To find the share of In replaced by Sc that gives AlGaIn2O6 (R3) a band gap of 2.51 eV within 0.10 eV, I ran a series of PW91 calculations with SIESTA. Before these calculations, I relaxed the crystal structures with PBE. I could run the calculations only at the following settings: 0, 25, 50, 75 and 100 %.

The first run, at 0 %, gave 1.89 eV. Since the first result, taken at the outermost setting, was too low, only one direction was left to explore. The next run used 25 % and returned 2.45 eV. The result meets the target of 2.51 eV within the tolerance, which ended the search after two runs.